The goal is a crystal with an effective hole mass of 2.098 mₑ, within 0.070 mₑ, from a pool of 12 crystals of three elements. Calculations with PBE, run in CP2K 2026.2, check the candidates one by one.

The table shows the band gap for every candidate, taken from earlier calculations.

```
candidate,structure,band gap (eV)
KAuBr2,P-3m1,0.866
Mg3Zn4O7,R3m,1.101
Cd2SeS,Cm,0.727
ScGaN2,Cm,2.457
Zr3GeO8,I-42m,4.023
Ge3SnO8,Cmmm,0.793
Hf3TiSe8,Pmm2,0.297
Al8As7P,Cm,1.573
GeSn5O6,Cm,0.675
Y3C2I,P-3m1,0.325
SiGeO4,P6_3,4.087
InOF,Fddd,1.260
```

A pattern from earlier results for crystals of three elements helps here: those whose band gap is larger mostly have an effective hole mass that is larger.

Calculated first, Cd2SeS yields an effective hole mass of 0.246 mₑ.

The value falls short, which calls for a larger band gap. Next comes SiGeO4, with 4.087 eV, and it yields 2.091 mₑ.

The value lies within the tolerance, which makes this crystal the answer to the search.